Locating the share of O replaced by S at which SrNiO3 (P6_3/mmc) reaches a set volume per atom

We search for the share of O replaced by S that brings the volume per atom of SrNiO3 (P6_3/mmc) to 17.219 Å³, allowing 0.400 Å³, using PET-MAD-S 1.6 in UPET. Runs are possible only at 0, 33.3, 66.7 and 100 %, so the answer is limited to these settings.

The search begins at 100 %, which gives 19.880 Å³.
Run one was made at the edge of the available settings. Its value was too high, which leaves settings on one side only. Setting 33.3 % comes next and gives 15.020 Å³.
A linear estimate from the last two runs puts the target near 63 %. We run at 66.7 %, the closest available setting, and obtain 17.200 Å³.
This is within the tolerance, so the search stops here.